At which pressure does the isotopically pure lattice thermal conductivity at 300 K of CaSe (rock salt) reach 21.72 W/(m K), within 0.90 W/(m K)? We answer this with PET-OMAD-S calculations in UPET. Settings available for runs: 0, 2, 4 and 6 GPa. Intermediate values are not covered.

A first run at 4 GPa yields 24.41 W/(m K). Too high, but one run alone gives no direction. A second run at 0 GPa gives 15.81 W/(m K). The last two runs, joined by a straight line, point to about 2.7 GPa. The closest setting we can use is 2 GPa, giving 19.86 W/(m K). No setting reaches the target. 2 GPa and 4 GPa are neighbouring settings whose results bracket 21.72 W/(m K), but neither lies within the tolerance. The closer one is 2 GPa, with 19.86 W/(m K). A straight line between the two results reaches the target at about 2.8 GPa.